Finding among single layers that contain nitrogen a crystal with a target electron affinity

We searched among 13 single layers that contain nitrogen for one with an electron affinity of 2.227 eV, within 0.100 eV, calculating the electron affinity of one candidate at a time with HSE06@PBE in GPAW. Before these calculations, the crystal structures had been relaxed with PBE. Before the search, we gathered the band gap of each candidate from earlier calculations:

```
candidate  band gap (eV)
SnBrN               2.20
AlB3N4              5.13
Al3BN4              4.13
HfIN                1.92
BN                  5.65
AlN                 4.05
AlBN2               4.59
GaN                 3.41
Ge2BrN              1.22
Ga2NCl              3.12
In2NCl              1.70
Ge2IN               1.41
GeBrN               2.51
```

Earlier data on single layers that contain nitrogen showed a larger band gap mostly paired with a smaller electron affinity. The next candidate was chosen with this in mind.

Starting with GaN, we found an electron affinity of 2.805 eV. Since the last result was too high, a candidate with a larger band gap was taken. For AlN (4.05 eV), 2.179 eV was obtained. The result was within the tolerance of the target, which identified this crystal as the one sought.